# Which of the crystals that contain fluorine meets the volume per atom requirement

The goal is a volume per atom of 13.3 Å³, within 0.4 Å³, and the candidates are 10 crystals that contain fluorine. Calculations with PBE+SOC in SIESTA 5.4.2 are done for one candidate at a time. Each candidate's mean atomic mass is already available and is shown in the table below.

\begin{tabular}{lrr}
\hline
candidate & structure & mean atomic mass (u) \\
\hline
Li2F & CdI2 type & 11.0 \\
CsHgF3 & cubic perovskite & 78.1 \\
NaBrF2 & R-3m & 35.2 \\
CsF & zinc blende & 76.0 \\
Na2F & CdI2 type & 21.7 \\
RbF & rock salt & 52.2 \\
KF & rock salt & 29.0 \\
NaF & rock salt & 21.0 \\
NaClF2 & R-3m & 24.1 \\
Cs2CdHgF6 & Fm-3m & 69.3 \\
\hline
\end{tabular}

For crystals that contain fluorine, earlier results indicate that the volume per atom is mostly larger where the mean atomic mass is higher. The choice of candidates follows this trend.

1. First, Na2F is calculated, giving 20.0 Å³.
2. The result is above the target. We therefore move to a crystal with a lower mean atomic mass, namely Li2F (11.0 u), which gives 12.2 Å³.
3. The result is below the target. We therefore move to a crystal with a higher mean atomic mass, namely NaF (21.0 u), which gives 13.1 Å³.

The result lies within the tolerance, which makes this the crystal the search set out to find.